## A target longitudinal speed of sound among crystals of space group P4mm

We have 17 crystals of space group P4mm and want the one whose longitudinal speed of sound is 4.87 km/s, give or take 0.08 km/s. Using PBEsol in the unnamed plane-wave code, we compute the longitudinal speed of sound candidate by candidate.

We start from the known mean atomic mass of each candidate:

```
candidate    mean atomic mass (u)
Hf2TaWN2                   124.96
TiIrRuW                    131.25
NbGaRhRu                    91.65
TiAlCu2                     50.49
TiNbCN                      41.70
BaSrCu2S2F2                 56.77
HfTaNbRu3                  125.93
Al3CoNiRh                   50.25
TaAlCoRu                    91.98
CuAgIrRu                   116.18
VIrRuGe                    104.22
TaAlCoIr                   114.77
HfTaNb2N4                   75.16
TiAlCoCu                    49.33
Al3NiAgIr                   73.29
Nb2W2CN                     96.58
NbAlRhRu                    80.97
```

The choice is guided by earlier results for crystals of space group P4mm, in which those with a higher mean atomic mass mostly have a lower longitudinal speed of sound.

Our first calculation, for NbAlRhRu, gives 6.13 km/s. Too high, so we move to a higher mean atomic mass and try TaAlCoIr (114.77 u), which gives 5.31 km/s. Since the result is above the target, we pick HfTaNbRu3, with a higher mean atomic mass of 125.93 u. Result: 5.13 km/s. The value is too high. Going to a higher mean atomic mass, the next candidate is TiIrRuW at 131.25 u, giving 4.92 km/s. This is the crystal we were looking for, found after four runs.